For Al3Ga2In3P8 (Cm), the density depends on the biaxial strain in the (001) plane. The aim is to find the setting that gives 3.745 g/cm³ within a tolerance of 0.008 g/cm³, and PET-MAD-S 1.6 calculations in UPET are used for this. The settings at which a calculation may be performed are restricted to -1.5, -0.75, 0, +0.75 and +1.5 %.

At +1.5 %, the calculation yields 3.705 g/cm³. It is known that stretching a crystal usually lowers its density. With the current value too low, the setting is therefore moved to 0 %, and 3.787 g/cm³ is obtained.

Drawing a straight line through the two most recent results places the target at about +0.77 %. The calculation is carried out at +0.75 %, the setting closest to this, giving 3.744 g/cm³. This meets the target: at +0.75 %, the value is 3.744 g/cm³.

All runs described above are listed below in the order in which they were carried out.

```
strain (%)  density (g/cm³)
1.5                   3.705
0                     3.787
0.75                  3.744
```